Among 9 crystals of two elements, one is sought whose minimum direct gap equals 3.71 eV within 0.10 eV. The candidates are calculated one after the other with TPSS in VASP. The structures entering these calculations were taken from an earlier relaxation with r2SCAN. Already known for all candidates is the mean atomic mass, listed in the table below.

```
candidate    structure  mean atomic mass (u)
ZnF2            rutile                    34
BeO           P4_2/mnm                    13
GeO2              Pccn                    35
ZnO        zinc blende                    41
SnO2            rutile                    50
SnO2          I4_1/amd                    50
Y2O3              Ia-3                    45
RuS2              Pa-3                    55
GeO2            rutile                    35
```

Among crystals of two elements, the minimum direct gap has in earlier results mostly fallen as the mean atomic mass rises, and the search is guided accordingly.

Starting with BeO, the calculated minimum direct gap is 7.23 eV. To lower the result, the search moves to a higher mean atomic mass: ZnF2, with 34 u, gives 3.75 eV. This crystal is therefore the one sought, and the search ends.